Among 11 films with (100) faces, you look for a minimum direct gap of 0.647 eV, with a tolerance of 0.100 eV. The calculations run one by one in VASP 6.6.1 with PBEsol.

Earlier calculations give the mean nearest-neighbour distance for every candidate. We collect these values in the following table.

```
candidate,crystal structure,film,mean nearest-neighbour distance (Å)
BaSrHfTiO6(100),I-4,5.7 Å,2.0148
MgSiO3(100),C2/m,5.2 Å,1.7694
BaSrHf2O6(100),I-42m,5.8 Å,2.0913
MgZn2S3(100),I-4m2,3.8 Å,2.2613
Ga2AsP(100),P-4m2,13.7 Å,2.3779
MgTaNbO6(100),P-42_1m,7.1 Å,1.9086
Sc2AlN3(100),C2/m,9.2 Å,2.0426
Sc2GeTe4(100),I-4m2,5.8 Å,2.7596
CdSeO4(100),Pmn2_1,9.9 Å,1.7602
ZrGeO4(100),Cmmm,6.5 Å,1.8871
GaInTeS(100),Pmn2_1,6.1 Å,2.5169
```

Among films with (100) faces, those with a larger mean nearest-neighbour distance mostly have a smaller minimum direct gap in earlier results, and this guides our choice.

The first candidate is BaSrHf2O6(100), and its minimum direct gap comes out as 3.704 eV.

That is too high, so the next candidate has a larger mean nearest-neighbour distance: GaInTeS(100), with 2.5169 Å. It gives 0.459 eV.

A linear estimate from the last two results points to a mean nearest-neighbour distance near 2.4922 Å. The closest remaining candidate is Ga2AsP(100) (2.3779 Å), which yields 1.047 eV.

After three runs, the search stops. The results and the search rule put the mean nearest-neighbour distance of the wanted crystal between 2.3779 Å and 2.5169 Å. No untried candidate falls in this window, so the search returns no crystal. Of all results, GaInTeS(100) comes closest, with 0.459 eV.